This entry searches 10 crystals of three elements for one whose effective electron mass is 0.342 mₑ to within 0.020 mₑ. Candidates are calculated one after another with LDA, using CP2K 2026.2. Before these calculations, each structure was relaxed with HSE06.

Values of the minimum direct gap from earlier calculations are available for all candidates and are shown below.

| candidate | structure | minimum direct gap (eV) |
|---|---|---|
| Cd5S4O | I-4m2 | 0.428 |
| Zn2HgS3 | P1 | 0.846 |
| LaBiO4 | C2/c | 1.125 |
| Ga2In3P5 | I-4m2 | 0.613 |
| SnPb3O6 | R-3 | 1.309 |
| Bi2SeO6 | Ccce | 2.055 |
| GaAlSb2 | I-42d | 0.632 |
| CdSiP2 | I-42d | 1.281 |
| Ga4InP5 | R3m | 0.850 |
| MgHgTe2 | I-42d | 0.654 |

For crystals of three elements, earlier calculations indicate that where the minimum direct gap is larger, the effective electron mass is mostly larger as well. This trend steers the search.

The calculation for Cd5S4O, the first candidate, yields an effective electron mass of 0.062 mₑ.

The value is too low, which points to a larger minimum direct gap. The next choice, MgHgTe2 at 0.654 eV, yields 0.063 mₑ.

To bring the result up, a crystal with a larger minimum direct gap is needed, and Ga4InP5, with a minimum direct gap of 0.850 eV, gives 0.079 mₑ.

That is too low, so a crystal with a larger minimum direct gap is chosen next: LaBiO4, whose minimum direct gap is 1.125 eV. It gives 0.361 mₑ.

This result lies within the tolerance, and the crystal is the one sought.